The task: find, among 12 crystals that contain niobium, one with a basal-plane phonon-limited resistivity at 300 K of 37.5 μΩ cm, to within 1.0 μΩ cm. Each candidate is calculated separately with PBEsol in the unnamed plane-wave code.

Earlier calculations give the Drude plasma energy of each candidate:

| candidate | Drude plasma energy (eV) |
|---|---|
| Ta2NbC3 (I4/mmm) | 7.0 |
| NbMo (P4/mmm) | 7.4 |
| ZrNbC2 (P4/mmm) | 5.9 |
| Nb2GaC (R3m) | 4.6 |
| NbWMo (I4mm) | 7.2 |
| NbPtRh2 (P4/mmm) | 4.9 |
| NbMo2 (I4/mmm) | 7.5 |
| Ta2NbMo3 (P4/mmm) | 7.9 |
| ZrNbN (P3m1) | 2.8 |
| Ta2NbN3 (P-6) | 3.3 |
| TaNb2MoC2 (P3m1) | 4.0 |
| NbVC2 (P-6m2) | 5.4 |

Among crystals that contain niobium, earlier results link Drude plasma energy and basal-plane phonon-limited resistivity at 300 K: those with a higher Drude plasma energy mostly have a lower basal-plane phonon-limited resistivity at 300 K. This helps us pick.

The first candidate is NbMo. Its basal-plane phonon-limited resistivity at 300 K comes out at 5.6 μΩ cm. This is too low. So the next crystal should have a lower Drude plasma energy. We take ZrNbN, with Drude plasma energy 2.8 eV. It gives 38.2 μΩ cm. So the search ends with this crystal, close enough to 37.5 μΩ cm.